### Which of the crystals that contain gallium has the wanted effective hole mass

There are 12 crystals that contain gallium to choose from. We want one whose effective hole mass is 0.8 mₑ, to within 0.1 mₑ. The effective hole mass is calculated for each candidate in turn, with SIESTA at the WC level. The table below shows the band gap for each candidate. These values come from earlier calculations.

```
candidate,structure,band gap (eV)
ScAlGa2O6,C2/m,1.66
Li3AlGa2SO5,P1,2.94
Ga2HgTe4,I-4,0.74
ScAlGaInS6,R3,1.38
Ga6AsP5,C222,1.45
SrLaGaO4,I4mm,3.29
AlGaAu2S4,I-4,0.49
Ga5AsP4,I-4m2,1.42
ScAlGaBiO6,R3,2.75
AlGaIn2O6,P-6m2,1.64
GaInBi2O6,P-6m2,1.30
Al3GaAg4O8,R-3m,1.24
```

For crystals that contain gallium, earlier results link band gap and effective hole mass. A larger band gap usually means a larger effective hole mass. The choice follows that link. The search begins with ScAlGaInS6, which gives 1.1 mₑ. Above target. The next choice is Ga2HgTe4, with a smaller band gap of 0.74 eV. Its result is 0.1 mₑ. Drawing a straight line through the last two results gives a band gap of about 1.19 eV. We pick Al3GaAg4O8, whose band gap of 1.24 eV is closest. It gives 0.8 mₑ. This crystal meets the target of 0.8 mₑ within the tolerance. We stop here, after three runs.